## Biaxial strain in the (001) plane as a handle on the density of FeNiB2 (I-4m2)

I looked for the biaxial strain in the (001) plane that brings the density of FeNiB2 (I-4m2) to 7.196 g/cm³, within 0.010 g/cm³, using PET-OMat-S in UPET. For reference, the setup only allows runs at -3.6, -2.4, -1.2 and 0 %.

I started at 0 % and got 7.089 g/cm³. As the value is too low and stretching a crystal usually lowers its density, the search shifts to −2.4 %. That run gave 7.288 g/cm³. Going by a straight line through the previous two points, the target should be near −1.3 %. At −1.2 %, the nearest setting on offer, the result is 7.189 g/cm³. That sits within the tolerance of the target, so no further runs are needed. Total: three runs.